Which pressure gives Cu2P2O7 (C2/m) the desired mean nearest-neighbour distance

For Cu2P2O7 (C2/m), we search for the pressure that gives a mean nearest-neighbour distance of 1.6088 Å within 0.0007 Å. The runs use SevenNet-l3i5 in SevenNet 0.13.0. Calculations are available only at 0, 3, 6 and 12 GPa.

We start at 0 GPa. This gives 1.6104 Å. The value so far is too high. Since pressure usually brings the atoms closer together, the next run uses 6 GPa. It gives 1.6033 Å.

Runs at 0 GPa and 6 GPa bracket the target. We try 3 GPa, between them, and obtain 1.6070 Å. No setting meets the tolerance. The target of 1.6088 Å lies between the results for 0 GPa and 3 GPa, two neighbouring settings. The closer one is 0 GPa, with 1.6104 Å. A straight line between the two results reaches the target near 1.4 GPa.

A full list of the runs, in order, is given below.

| pressure (GPa) | mean nearest-neighbour distance (Å) |
|---|---|
| 0 | 1.6104 |
| 6 | 1.6033 |
| 3 | 1.6070 |